### Searching crystals that contain calcium for one with a wanted formation energy

Here is how I searched the 12 crystals that contain calcium for one with a formation energy of −0.547 eV/atom, to within 0.080 eV/atom. Each formation energy was calculated separately with SevenNet-0 in SevenNet 0.13.0. Earlier calculations give the volume per atom for every candidate, and I have collected these in the following table.

| candidate | structure | volume per atom (Å³) |
|---|---|---|
| CaAuAs | P6_3/mmc | 23.09 |
| Ca2ZrRuO6 | P4/mmm | 13.37 |
| SrCaRe2Bi4 | P4mm | 27.29 |
| CaPt2 | cubic Laves | 19.25 |
| Ca2RuSnO6 | I4/m | 12.52 |
| CaMg2ZnCd2O6 | Cm | 14.68 |
| Ca2SnPbO6 | P4/mmm | 14.33 |
| Ca6SnPbO2 | Fm-3m | 22.96 |
| CaNiGe | P4/nmm | 19.38 |
| Ca2SbPSe6 | Fm-3m | 27.04 |
| CaZr2PbO6 | R3m | 15.02 |
| Ca2LaSiP | P4mm | 32.68 |

Since earlier results for crystals that contain calcium show that a larger volume per atom mostly comes with a higher formation energy, I let this guide the choice.

To begin with I took SrCaRe2Bi4, which gave 0.030 eV/atom. This was too high, which called for a smaller volume per atom. I chose Ca6SnPbO2 at 22.96 Å³, and the result was −1.618 eV/atom. A linear estimate from the last two results gives a volume per atom of roughly 25.77 Å³, so I took Ca2SbPSe6, the nearest of those left at 27.04 Å³, and got −0.555 eV/atom. That makes this crystal the one being looked for, and the search stops here.